To find the biaxial strain in the (11-20) plane for which the band gap of Mg2ZnCdO4 (P3m1) equals 0.577 eV within 0.007 eV, we run a series of PBEsol calculations in GPAW 26.7.0. We used crystal structures relaxed earlier with PBE. Runs are only possible at the following settings: 0, +1.2, +2.4 and +3.6 %.

A first calculation at +2.4 % yields 0.631 eV.

The result lies above the target. To learn which way to go, we add a run at 0 %, which gives 0.726 eV.

A straight line through the last two runs reaches the target at about +3.8 %. The nearest available setting is +3.6 %, which gives 0.577 eV.

This meets the tolerance, and the search ends here, having taken three runs in total.